Goal: a volume per atom of 20.0 Å³ (within 0.1 Å³) for MoSe2 (P6_3/mmc), reached by changing the pressure. Calculations were done with rev-vdW-DF2 in VASP 6.6.1. Only the settings 0, 1, 2 and 3 GPa were available for the runs.

We started at 0 GPa, which gave 20.5 Å³. Because pressure lowers the volume per atom and the last result was too high, the next setting followed directly: 1 GPa. Its run gave 20.0 Å³. That result met the target of 20.0 Å³, and no further runs were made.